This section looks for the biaxial strain in its plane that brings the ionisation energy of WTe2 (single layer) to 4.826 eV within 0.006 eV. Each run is a WC calculation in ABINIT 10.8.3. We did not relax the structures with the same method. They had already been relaxed with PBEsol. The available settings are 0, +1, +2 and +3 %. Nothing in between can be computed.

We start at 0 % and get 4.700 eV.

The first run, at the outermost setting, gave a value that is too low. With that, the search can only move in one direction. Next comes +2 %, with a result of 4.780 eV.

Fitting a straight line to the last two points gives about +3.1 %. The closest setting we can use is +3 %, with a result of 4.825 eV.

This is within the tolerance of the target, so the search stops here.